Goal: find among 10 crystals that contain tantalum a crystal whose Debye temperature is 372 K, within 9 K. Each candidate was calculated separately with MACE-MPA-0 in MACE 0.3.16. For each candidate, the mean atomic mass was known beforehand:

| candidate | mean atomic mass (u) |
|---|---|
| BaTaPO2 (P4/mmm) | 76.3 |
| Ta5V3N8 (Amm2) | 73.1 |
| Ta4PtSnC4 (P3m1) | 108.6 |
| TaCoIrRu (Pmmm) | 133.3 |
| Ta2CrC3 (Immm) | 75.0 |
| Ti4Ta4CN7 (Amm2) | 64.1 |
| TaVCo6 (Cmmm) | 73.2 |
| Hf2Ti4TaNbO16 (Imm2) | 44.9 |
| TiTaB2 (P4/mmm) | 62.6 |
| TaCrMo2N4 (P3m1) | 60.1 |

For crystals that contain tantalum, earlier results indicated that the Debye temperature is mostly lower where the mean atomic mass is higher. The choice was guided by this.

First calculated was Ti4Ta4CN7, with a Debye temperature of 525 K. This was too high, so a crystal with a higher mean atomic mass came next: Ta2CrC3, whose mean atomic mass is 75.0 u. It gave 538 K. The result of Ta2CrC3 moved away from the target despite its mean atomic mass, so the rule of thumb did not hold here. We continued. Since the result was too high, we chose Ta4PtSnC4, with a higher mean atomic mass (108.6 u). Its result was 132 K. The result fell short of the target, so we went to BaTaPO2, whose mean atomic mass of 76.3 u is lower. It gave 372 K. The result was within the tolerance, and the search ended with this crystal.